Using MACE-MPA-0 in MACE, we look for the biaxial strain in the (0001) plane that brings the maximum zone-centre phonon frequency without LO shift of Cd (hcp) to 83.1 cm⁻¹, with a tolerance of 0.4 cm⁻¹. The available settings are limited to -2, -1, 0, +1 and +2 %.

Starting at +1 %, the result is 89.6 cm⁻¹. That is too high, and a single run doesn't tell us which way to go, so a second run is made at +2 %. It gives 99.8 cm⁻¹. The last two runs, joined by a straight line, put the target at roughly +0.4 %. At 0 %, the closest setting to that, the result is 84.7 cm⁻¹. The step was in the right direction, so we keep going and run at -2 %. The result is 82.1 cm⁻¹. A linear estimate from the last two runs points to about -1.2 %. The nearest setting we can use is -1 %, and it gives 83.0 cm⁻¹. This run hits the target. At -1 % the value is 83.0 cm⁻¹, and we needed five runs to get there.